Search among crystals of space group R3m that contain antimony for a target density

Which of 11 crystals of space group R3m that contain antimony has a density of 9.25 g/cm³, within 0.20 g/cm³? The density is calculated with MACE-MPA-0 in MACE, one candidate at a time. The mean atomic mass is already known for each candidate:

```
candidate	mean atomic mass (u)
GaIn3SbAs3	95
Al2Ga3SbP4	51
Zr2Rh2BiSb	120
Ga7Sb3P4	70
In5SbAs4	100
Fe2SbAsO6	40
GaBSb2	81
InBiSbAs	130
Mg3GaAu3Sb	107
Al3InSb3As	79
Al4SbAs2P	51
```

In earlier results for crystals of space group R3m that contain antimony, those whose mean atomic mass is higher mostly have a higher density. The selection follows this rule, restricted to crystals of space group R3m that contain antimony. First candidate: Al3InSb3As, giving 4.47 g/cm³. Too low: the search moves to a higher mean atomic mass, choosing Zr2Rh2BiSb (120 u). The result is 9.21 g/cm³. This crystal is the one that was looked for. No further candidates are checked.